**Finding the biaxial strain in the (0001) plane that gives LiAlSn2O6 (R3) the wanted volume per atom**

The question was at which biaxial strain in the (0001) plane the volume per atom of LiAlSn2O6 (R3) reached 10.66 Å³, within 0.03 Å³. I answered it with calculations using rigid-ion Morse in LAMMPS. The calculations could only be run at -1.2, 0, +1.2 and +2.4 %.

At 0 %, the first result was 10.56 Å³.

The result so far was too low, and stretching a crystal usually gives it more volume. That pointed to +1.2 % as the next setting, which gave 10.73 Å³.

The search ended without a match. 10.66 Å³ lay between the results for the neighbouring settings 0 % and +1.2 %, yet both missed it by more than the tolerance. I reported +1.2 %, which gave 10.73 Å³, as the closest. Linear interpolation between the two put the target at roughly +0.7 %.